The question was at which biaxial strain in its plane the film height of CdCl2 (single layer) reaches 2.815 Å, within 0.006 Å. It was answered by calculations with PBEsol in ABINIT. The answer has to be looked for among -1, 0, +1 and +2 %, since runs are possible at these settings only.

First, a run at 0 % was made, giving 2.859 Å.

Too high a value was obtained, and one run does not show which way to go. A second run at +1 % gave 2.818 Å.

With this result the target of 2.815 Å is reached within the tolerance, and the search was ended after two runs.